The question here is which pressure gives Co4Si3Ge (R3) a lattice parameter a of 6.2119 Å, within 0.0040 Å. It is answered by a series of PET-MAD-S 1.6 calculations in UPET. Calculations are available only at the settings 0, 2.5, 5 and 7.5 GPa.

Starting at 0 GPa, the calculation produces 6.2399 Å. It is established that pressure usually shortens the lattice parameters. Since the value so far is too high, the search moved to 2.5 GPa, where the calculation gave 6.2146 Å. Since this value is within the tolerance of the target value, no further runs are needed.